The biaxial strain in the (001) plane is sought at which SrClF (P4/nmm) has a strain normal to the plane of -2.61 %, with a tolerance of 0.30 %. Calculations with PET-MAD-S 1.6 in UPET decide the question. Calculations are available only at the following settings: -2.4, -1.2, +1.2 and +2.4 %.

The search begins at +1.2 %, where the value obtained is -1.39 %. The current result is too high, and a crystal that is stretched in a plane usually gets thinner across it. The search therefore moves to +2.4 %. Result: -2.69 %. The deviation from -2.61 % is within the tolerance. The search is complete after two runs. Exact -2.61 %: about +2.33 %, by interpolation between runs.